How the pressure must be set to reach the wanted volume per atom in In4As2PN (P-42m)

We seek the pressure at which In4As2PN (P-42m) has a volume per atom of 24.17 Å³ (tolerance 0.04 Å³). The volume per atom is calculated with GFN1-xTB, using tblite. The runs are restricted to 0, 0.5, 1 and 2 GPa, and no other settings are available.

Run 1 at 0 GPa: 24.40 Å³. So far the result is too high, and pressure lowers the volume per atom. This points to 1 GPa, where we obtain 24.01 Å³. Linearly, the target would lie at about 0.59 GPa. The closest setting available is 0.5 GPa. It gives 24.20 Å³. This is within the tolerance of the target, so the search ends here.